**Searching crystals that contain indium for a target volume per atom**

The task is to find, among 14 crystals that contain indium, a crystal with a volume per atom of 13.9 Å³, within 0.6 Å³. Each candidate is calculated in turn with PBE in Quantum ESPRESSO.

We already have the mean atomic mass for all candidates, as listed below.

| candidate | structure | mean atomic mass (u) |
|---|---|---|
| GaInCu2O4 | P-3m1 | 46.95 |
| InNi2Sb | Pmn2_1 | 88.49 |
| In2Cd | antifluorite | 114.02 |
| AlIn2As3 | P-3m1 | 80.23 |
| Al2GaInN4 | P222_1 | 36.82 |
| Cs2InBiBrCl5 | I4mm | 84.68 |
| In2B2AsN3 | Cm | 46.03 |
| AlGaIn2As3P | P3m1 | 72.76 |
| Al2Ga3In3N8 | Pm | 44.98 |
| In3Sb2N | I-4m2 | 100.33 |
| GaIn2P3 | Cmc2_1 | 65.38 |
| GaIn5P6 | P31m | 69.14 |
| InCoNi | P6_3/mmc | 77.48 |
| YAl2InN4 | P-42m | 39.21 |

Earlier results for crystals that contain indium show that those with a higher mean atomic mass mostly have a larger volume per atom. We use this to guide the choice. For InNi2Sb, the first candidate, we obtain 17.0 Å³. Too high. We move to AlIn2As3, whose mean atomic mass is lower at 80.23 u, and get 22.1 Å³. The rule of thumb does not hold for AlIn2As3, whose result moved away from the target. Other factors besides the mean atomic mass matter, so we carry on. Since the result is above the target, we pick a crystal with a lower mean atomic mass, namely GaIn2P3 (65.38 u). It gives 24.4 Å³. Against expectation, GaIn2P3 ends up further from the target. The mean atomic mass is only part of the picture, and the search continues. We need to come down, so we try a lower mean atomic mass: Al2GaInN4 at 36.82 u, which gives 12.1 Å³. The last two results, joined by a straight line, call for a mean atomic mass of about 41.00 u. We take YAl2InN4, the nearest remaining match at 39.21 u, and get 13.6 Å³. That lies close enough to 13.9 Å³, so this is the crystal the search was meant to find.